Finding the biaxial strain in the (001) plane at which Al2CoO4 (spinel) reaches the wanted density

For Al2CoO4 (spinel), the aim is to find the biaxial strain in the (001) plane at which the density becomes 4.380 g/cm³, within 0.009 g/cm³. This was done with PBEsol, using the unnamed plane-wave code. I should say that runs are possible at 0, +1.2, +2.4 and +3.6 % and at nothing in between.

The first run, at +1.2 %, gave 4.403 g/cm³. The value so far is too high. Since stretching a crystal usually lowers its density, the next setting belongs on the side that corrects this, so I tried +3.6 %, which gives 4.317 g/cm³. Going by a straight line through the last two points, the target should be reached near +1.8 %. The nearest available setting, +2.4 %, gave 4.359 g/cm³. The closest result comes from +2.4 %, at 4.359 g/cm³, and it still lies outside the tolerance. The target of 4.380 g/cm³ sits between the results for +1.2 % and +2.4 %, two neighbouring settings, and a straight line between those results would reach it at about +1.8 %.